It was to be found which of 15 crystals of four elements reaches a formation energy of −0.722 eV/atom, within 0.100 eV/atom. For this, the candidates were calculated one at a time with PBE, using VASP. Listed below is the mean nearest-neighbour distance of each candidate, taken from earlier calculations.

```
candidate            mean nearest-neighbour distance (Å)
ZnGa4HgS8 (C2)                                    2.3399
Co2ReWO8 (P2)                                     1.8957
SiGeSnTe6 (Cc)                                    2.6607
Al2Ga5In3Sb10 (Pm)                                2.7152
MgCdMo2O8 (P2)                                    1.8853
Pb2Te2SeS (C2/m)                                  2.7968
LaYCr2O6 (R3)                                     2.0484
NbSnPb2O6 (P4/mmm)                                2.2067
ZrCrAgSe4 (P2/m)                                  2.6326
InAuPtSn (P3m1)                                   2.7650
Ba3GaPO7 (P6_3mc)                                 1.8892
Ag2Hg3BrCl4 (R3m)                                 2.6857
In4SbAsP2 (P-4m2)                                 2.6499
Al2Ga5As5P2 (R3m)                                 2.4405
Al3Ga3As4P2 (P-4m2)                               2.4390
```

Earlier results for crystals of four elements show that those with a larger mean nearest-neighbour distance mostly have a higher formation energy, and this was used to guide the choice of candidates.

The search was started with Pb2Te2SeS, which gave −0.029 eV/atom. Too high a result was obtained, and the next candidate, ZrCrAgSe4, was picked for its smaller mean nearest-neighbour distance of 2.6326 Å. Its result is −0.762 eV/atom. This lies within the tolerance, and the search was stopped after two runs, with this crystal as the result.